# Setting the lattice parameter a of SnO2 (Pa-3) by means of pressure

The lattice parameter a of SnO2 (Pa-3) depends on the pressure. The aim is a value of 5.1404 Å, within 0.0030 Å. The runs use PBE in VASP. Calculations are available only at 0, 2, 4, 6 and 8 GPa.

A first calculation at 0 GPa yields 5.1749 Å.

A result that is too high calls for a change of setting. The change is chosen because pressure usually shortens the lattice parameters. 4 GPa is taken next. It yields 5.1404 Å.

The target of 5.1404 Å is reached within the tolerance. The search ends after two runs.